Using PBE in CP2K, we search for the thickness of a film with (11-20) faces at which the mean nearest-neighbour distance of MoC (WC type) comes to 2.0982 Å, allowing a deviation of 0.0020 Å. The setting must come from the list 5.8, 7.3, 8.7 and 10.2 Å, as these are the only values at which a run is possible.

We start the search at 7.3 Å, which gives 2.1229 Å. The value exceeds the target, and one point alone gives no direction. We therefore run at 10.2 Å and find 2.1449 Å. The previous step moves away from the target. We therefore run at 5.8 Å, on the opposite side, and obtain 2.0995 Å. This lies within the tolerance, and the search ends after three runs.